We want the biaxial strain in the (001) plane at which the volume per atom of TaWC2 (P4/mmm) comes to 10.60 Å³, give or take 0.03 Å³. Calculations with PBEsol in VASP should tell us. For this study, runs are limited to -1.2, 0, +1.2 and +2.4 %, with nothing in between.

The first run, at +1.2 %, gives 10.82 Å³.

So far the result is too high. We know that stretching a crystal usually gives it more volume, so that points to 0 % as the next setting. It gives 10.61 Å³.

This one is within tolerance. 0 % gives 10.61 Å³ against a target of 10.60 Å³, found in two runs.